Among 10 crystals with the zinc-blende structure, I searched for one with a maximum zone-centre phonon frequency without LO shift of 160.65 cm⁻¹, to within 20.00 cm⁻¹, calculating candidates one by one with PBEsol in Quantum ESPRESSO.

Below is the mean nearest-neighbour distance of each candidate, taken from earlier calculations.

| candidate | mean nearest-neighbour distance (Å) |
|---|---|
| AlP | 2.367 |
| RbBr | 3.310 |
| AgSe | 2.526 |
| MgS | 2.446 |
| SiGe | 2.398 |
| ScN | 2.096 |
| GeC | 1.976 |
| NaBr | 2.834 |
| AuI | 2.758 |
| MnN | 1.820 |

For crystals with the zinc-blende structure, earlier results suggest that the maximum zone-centre phonon frequency without LO shift is mostly lower when the mean nearest-neighbour distance is larger. I pick the next candidate with this in mind.

The first candidate is MnN, and its maximum zone-centre phonon frequency without LO shift comes out as 509.56 cm⁻¹.

Too high, so I move to a larger mean nearest-neighbour distance and pick AgSe (2.526 Å). The result is 167.04 cm⁻¹.

I stopped here, since this crystal fits the target of 160.65 cm⁻¹.